# Solution: the share of Si replaced by Ge needed for a given lattice parameter b of Al8Si3C3 (Cm)

At which share of Si replaced by Ge does the lattice parameter b of Al8Si3C3 (Cm) reach 3.1388 Å, within 0.0010 Å? Calculations with PET-MAD-S 1.6 in UPET answer this. Runs are possible at 0, 33.3, 66.7 and 100 % and at no other setting.

The first run, at 66.7 %, gives 3.1554 Å. The value is above the target. With only one run, the direction is not yet known, so we try 100 % as well and obtain 3.1653 Å. From a straight line through the two latest points, the target should be near 11 %. At 0 %, the nearest possible setting, we get 3.1388 Å. The search is therefore complete after three runs, with the result within the tolerance.

Every calculation mentioned above appears in the table below, listed in the order it was run.

```
share replaced (%)   b (Å)
66.7                3.1554
100                 3.1653
0                   3.1388
```